The aim is to find the biaxial strain in the (100) plane for which NiPtSi2 (Pmn2_1) has a density of 9.285 g/cm³, to within 0.009 g/cm³. Calculations with SevenNet-l3i5, carried out in SevenNet 0.13.0, serve this purpose. The set of permitted settings comprises -1.6, -0.8, 0, +0.8 and +1.6 % and nothing beyond these.

The starting point is 0 %, which gives 9.329 g/cm³.

The result so far is too high. The relation that stretching a crystal usually lowers its density determines the side on which the search continues, and the calculation at +1.6 % yields 9.247 g/cm³.

A linear estimate based on the last two results places the target near +0.86 %. The run is therefore made at +0.8 %, the closest available setting, and yields 9.287 g/cm³.

With this result the target of 9.285 g/cm³ is met within the tolerance, and the search is complete.